## Tuning the density of ZrTaCu2 (P4mm) by pressure

At which pressure does the density of ZrTaCu2 (P4mm) come to 10.719 g/cm³, within 0.020 g/cm³? I used PBEsol calculations in VASP to find out. My runs can be set up at 0, 2, 4 and 6 GPa and nowhere else.

At 0 GPa, the first run gives 10.575 g/cm³.

The current value is too low. From physics, pressure raises the density. The next setting is therefore 4 GPa, and there the value is 10.830 g/cm³.

Drawing a straight line through the last two points puts the target at about 2.3 GPa. At 2 GPa, the closest available setting, the result is 10.705 g/cm³.

That result lies close enough to the target of 10.719 g/cm³, and the search stops after three runs.

The table below lists all runs described above, in the order in which I made them.

```
pressure (GPa)  density (g/cm³)
0                        10.575
4                        10.830
2                        10.705
```